## Locating a chosen elastic constant C11 among crystals of space group Fm-3m

Which of 16 crystals of space group Fm-3m has an elastic constant C11 of 244 GPa, within 3 GPa? To find out, the elastic constant C11 is calculated with MACE-MPA-0+D3(BJ) in MACE for one candidate at a time. As a starting point, the mean nearest-neighbour distance of each candidate is taken from earlier calculations and shown in the table.

| candidate | mean nearest-neighbour distance (Å) |
|---|---|
| SrTi2SnO6 | 2.1232 |
| Sr2ZrPbO6 | 2.2604 |
| Sr2LuFeO6 | 2.1055 |
| Cs2PtI6 | 3.0053 |
| Sr2TiPbO6 | 2.1553 |
| Sr2ZrPdO6 | 2.1699 |
| BaSrTi2O6 | 2.1463 |
| BaTi2PbO6 | 2.1542 |
| Ba2TiSiO6 | 2.0612 |
| Sr2HfPbO6 | 2.2358 |
| LiLaSn2O6 | 2.1846 |
| Ba2SnPbO6 | 2.2643 |
| HfTiPb2O6 | 2.1575 |
| SrTi2PbO6 | 2.1304 |
| TiCd2SiO6 | 1.9647 |
| Ba2TiPbO6 | 2.1883 |

Previous results for crystals of space group Fm-3m indicate that a larger mean nearest-neighbour distance mostly comes with a lower elastic constant C11. Candidates are chosen with this in mind.

For Ba2TiSiO6, the first candidate, the calculation gives 298 GPa.

Above the target as it is, this result calls for a crystal with a larger mean nearest-neighbour distance. The choice falls on Sr2HfPbO6, with 2.2358 Å, which gives 283 GPa.

The result lies above the target. The next candidate therefore has a larger mean nearest-neighbour distance, namely Ba2SnPbO6 at 2.2643 Å, and gives 243 GPa.

Since this falls within the tolerance, the search is complete and this crystal is the answer.